At what share of S replaced by Se does the lattice parameter a of PtSnS4 (single layer) reach 3.651 Å, within 0.009 Å? Calculations with PBE in CP2K answer this. The choice of settings is fixed. Calculations can be done at 0, 25, 50, 75 and 100 %, and at no other values.

The first run, at 25 %, gives 3.681 Å. The result is too high. One run says nothing about direction. So 0 % is tried. The result is 3.645 Å. It meets the tolerance. In total the search took two runs. Exactly 3.651 Å lies at about 4.2 %, interpolated between runs.